This section determines the biaxial strain in the (001) plane at which the strain normal to the plane of Al2In3As5 (Cm) reaches −1.41 %, within 0.10 %. The question is answered by calculations with SevenNet-0 in SevenNet. Results can be obtained at -1.5, -0.75, +0.75 and +1.5 %, and at no other settings.

The starting point is −1.5 %, which gives 1.49 %. The result so far is too high. The relation that a crystal that is stretched in a plane usually gets thinner across it determines the side on which the search continues, and the calculation at −0.75 % yields 0.75 %. A straight line through the last two runs reaches the target at about +1.44 %. The nearest available setting is +1.5 %, which gives −1.44 %. This agrees with the target within the tolerance, so no further calculation is required.